### Setting the uniaxial stress of TaNbMoP3 (Amm2) by adjusting the strain along [100] under uniaxial stress

The aim of this search is to find the strain along [100] under uniaxial stress at which the uniaxial stress of TaNbMoP3 (Amm2) reaches -6.7 GPa, within 0.6 GPa. The question is answered with r2SCAN calculations in VASP. It should be kept in mind that the runs are restricted to the settings -2, -1, +1 and +2 %.

The search begins at -1 %, where the result is -3.2 GPa. More stretching needs more tensile stress, as is known from physics. With the current value too high, this fixes the side on which the next setting lies, and -2 % was therefore run. Its result was -6.6 GPa. This run, at -2 %, reaches the target with -6.6 GPa, and the search concludes after two runs.